Matching a target band gap within crystals that contain sulfur

We search 13 crystals that contain sulfur for one with a band gap of 1.53 eV, within 0.09 eV, and calculate the band gap with LDA in GPAW for one candidate at a time. Before these calculations, HSE06 relaxes all crystal structures. Below, we list the mean atomic mass of each candidate, available before the search.

```
candidate          mean atomic mass (u)
AlGaTeS2 (Pmm2)                      58
Mg2CdS3 (Cc)                         43
CdAg2SnTe3S (Cm)                    108
BaW2S6 (C2/m)                        77
CaCu2GeSe2S2 (C2)                    58
Ga2Cu2Te3S (Pc)                      85
Zn6Te5S (P31m)                       89
ZnS (P6_3mc)                         49
NaAlHg2S4 (I-42m)                    72
Au2SiPbS4 (I222)                     95
SnS2 (Fd-3m)                         61
AlGaAg2S4 (I-4)                      55
Zn3TeS2 (Cmc2_1)                     65
```

Among crystals that contain sulfur, a higher mean atomic mass mostly goes with a smaller band gap, according to earlier results. The search uses this to pick candidates.

The first candidate is AlGaTeS2, and its band gap comes out at 2.13 eV. Too high. We therefore turn to NaAlHg2S4, whose mean atomic mass is higher at 72 u, and obtain 0.88 eV. The linear estimate through the last two points is a mean atomic mass of 65 u. The nearest candidate still open is Zn3TeS2, with 65 u. The result is 1.51 eV. This crystal is the one the search looks for, so it ends here.